At which biaxial strain in its plane does Al2SeS (single layer) have a film height of 4.770 Å, within 0.007 Å? The calculations below, done with LDA in CP2K 2026.2, answer this. We can only run the calculations at 0, +1, +2 and +3 %.

The first setting is 0 %. The result is 4.788 Å.

With the first run at the limit of the range giving a value that was too high, every remaining setting lies on one side of it. Next in line was +1 %, which gave 4.754 Å. No setting reaches the target of 4.770 Å within the tolerance. The target lies between the results for 0 % and +1 %, which are neighbouring settings, but neither result is close enough. The closest is +1 %, at 4.754 Å. A straight line between the two results reaches 4.770 Å at about +0.5 %.